The goal is a minimum direct gap of 5.32 eV for BeSe (zinc blende), with a tolerance of 0.01 eV. We vary the strain along [111] under uniaxial stress and calculate each case with G0W0@LDA in ABINIT 10.8.3. The atomic positions and cell shapes had already been relaxed with PBEsol. The present calculations start from those structures. Runs can only be made at -3.6, -2.4, -1.2 and 0 %.

At 0 %, the starting point, the value comes out as 5.58 eV.
The first setting tried was the outermost one available. The value it produced was too high. Only one direction is left open. The next run uses -1.2 % and returns 5.53 eV.
The change helped, yet the target is still ahead. The next run, at -3.6 %, yields 5.32 eV.
We are now within the tolerance, and the search is complete.